Among 11 crystals that contain oxygen, we look for one whose effective hole mass equals 1.4 mₑ to within 0.1 mₑ. The effective hole mass is calculated with PBEsol+U in SIESTA, one candidate after another.

From earlier calculations we already know the band gap of each candidate, as listed in the following table.

```
candidate           band gap (eV)
Ti2SnPb3O9 (Cmmm)           2.542
MgWO4 (Cmcm)                4.594
Nb2MoO8 (Cmm2)              1.157
Ti2N2O (Cmc2_1)             2.195
GaIn2Cu3O6 (P-3m1)          0.415
HfTiPb2O6 (Imm2)            2.529
HfTiPb2O6 (R3m)             2.657
Li6ZnO4 (P4_2/nmc)          3.612
ScFeBi2O6 (R3)              1.999
HfTiPb2O6 (P4mm)            2.115
CrAgMoBiO8 (I-4)            1.356
```

Within crystals that contain oxygen, earlier results show that a smaller effective hole mass is mostly found together with a larger band gap, and we let this guide the choice.

Our first choice is CrAgMoBiO8, for which we obtain 4.9 mₑ. This is too high, so a crystal with a larger band gap is chosen next: MgWO4, with a band gap of 4.594 eV. It gives 1.5 mₑ. The result lies close enough to the target of 1.4 mₑ, and this crystal is therefore the one sought.